### Finding a target surface energy among films that contain magnesium

The aim is to find, among 13 films that contain magnesium, one with a surface energy of 1.019 J/m², within 0.040 J/m². Candidates are calculated one by one with PBEsol in Quantum ESPRESSO.

Earlier calculations give the mean nearest-neighbour distance of each candidate:

```
candidate           crystal structure    film  mean nearest-neighbour distance (Å)
MgCd4Te2Se3(11-20)                R3m   8.8 Å                                2.620
MgSnCS(11-20)                     R3m   5.7 Å                                2.077
MgZnCdO3(100)                    Imm2  10.0 Å                                1.973
MgZn3O4(100)                     Imm2   6.9 Å                                1.932
MgCd3Se2S2(010)                    Cm  10.5 Å                                2.491
Mg2ZnCdO4(110)                   P4mm   6.6 Å                                2.101
Ba2MgSO6(110)                   Fm-3m   8.2 Å                                1.942
SrMg2Bi2(11-20)                 P-3m1   7.2 Å                                2.977
MgGeO3(001)                      Pnma   9.9 Å                                1.904
MgZnO2(11-20)                    P3m1   8.2 Å                                1.923
MgZn2O3(11-20)                   P3m1   4.8 Å                                1.888
MgPbSeS(11-20)                    R3m   6.0 Å                                2.580
MgGeN2(010)                    Pna2_1   9.9 Å                                1.879
```

In earlier results for films that contain magnesium, the surface energy is mostly lower when the mean nearest-neighbour distance is larger. This is used to choose the next candidate. Run 1 is MgPbSeS(11-20). Its surface energy is 0.618 J/m². The result falls short of the target. Next is a crystal with a smaller mean nearest-neighbour distance, MgCd3Se2S2(010) (2.491 Å), which gives 0.417 J/m². The result for MgCd3Se2S2(010) lies further from the target, although the mean nearest-neighbour distance suggested otherwise. The search continues with this in mind. To bring the value up, MgSnCS(11-20) is taken next, with a smaller mean nearest-neighbour distance of 2.077 Å. It gives -0.205 J/m². Against expectation, MgSnCS(11-20) moved the result away from the target. The mean nearest-neighbour distance is a rough guide only. To bring the value up, MgGeN2(010) is taken next, with a smaller mean nearest-neighbour distance of 1.879 Å. It gives 1.798 J/m². Linear estimate: mean nearest-neighbour distance about 1.956 Å. Nearest remaining candidate: Ba2MgSO6(110), at 1.942 Å. Result: 1.044 J/m². This is the crystal sought, and the search ends.